I search for the strain along [110] under uniaxial stress that gives SiC (zinc blende) an isotopically pure lattice thermal conductivity at 300 K of 548.02 W/(m K), within 4.00 W/(m K). The runs use PBEsol in GPAW. The available runs cover 0, +0.8, +1.6 and +2.4 %, with nothing in between.

Starting at +2.4 %, I get a value of 472.93 W/(m K). A value below the target came from the very first run, which used an extreme setting. Only the settings on the opposite side are left, and +1.6 % is tried next, giving 495.36 W/(m K).

The linear estimate from the last two runs puts the target at about -0.28 %. At 0 %, the closest setting I can use, the value is 547.83 W/(m K). That result is close enough to 548.02 W/(m K), and the search ends after three runs.